**Searching among crystals that contain silver for a given formation energy**

Our task is to find, among 10 crystals that contain silver, a crystal whose formation energy is -0.31 eV/atom, within 0.02 eV/atom. Each candidate is calculated in turn with PBE, using CP2K 2026.2.

The table below lists the mean atomic mass of each candidate, which is already known.

```
candidate,mean atomic mass (u)
TiAlAgRu (F-43m),70.9
In4AgPt (P4/mmm),127.0
AgAu3Se2 (R-3m),142.8
InAg2BiSb2 (R3m),130.5
In5Ag4Sn3 (Cm),113.5
In3Ag3PbSb (Pm),124.6
AlAgTeSe (Cc),85.4
InNiCuAg (P4/mmm),86.2
LaNiAg (P-62m),101.8
AgPt (R-3m),151.5
```

Among crystals that contain silver, a higher mean atomic mass has mostly gone together with a higher formation energy in earlier results, and this guides our choice.

Starting with InNiCuAg, we obtain 0.06 eV/atom. The value lies above the target. Moving to a lower mean atomic mass, we calculate TiAlAgRu, whose mean atomic mass is 70.9 u, and get -0.32 eV/atom. This value is within the tolerance, so this crystal is the one we wanted.